Here the question is which of 11 crystals of space group Amm2 has a mean nearest-neighbour distance of 2.2560 Å, within 0.0300 Å. To answer it, I calculate the mean nearest-neighbour distance with PBE in VASP 6.6.1, one crystal at a time. The table below gives the mean atomic mass of each candidate, which is known in advance.

```
candidate    mean atomic mass (u)
TiNbAl4                      41.5
Co5NiP3                      49.6
ZrNbAu2                     144.5
Zr5HfTi4Si6                  62.2
Hf3Nb5C7N                    68.6
Al5CoPt3Ru                   88.0
YbScSi2                      68.5
Zn3CdO4                      46.6
MgCdSn2O4                    54.8
Li2NbSbO6                    32.5
ScTaSn2O6                    55.9
```

Earlier results for crystals of space group Amm2 show that those with a higher mean atomic mass mostly have a larger mean nearest-neighbour distance. I use this to guide my choice.

I start with Al5CoPt3Ru, whose mean nearest-neighbour distance comes out as 2.5816 Å.

Too high, so the next candidate should have a lower mean atomic mass. I pick ScTaSn2O6, with 55.9 u, which gives 2.0100 Å.

The linear estimate from the last two results is a mean atomic mass of about 69.7 u. Among the remaining crystals, Hf3Nb5C7N with 68.6 u is nearest, and its result is 2.2406 Å.

This candidate is the one I wanted, found after three runs.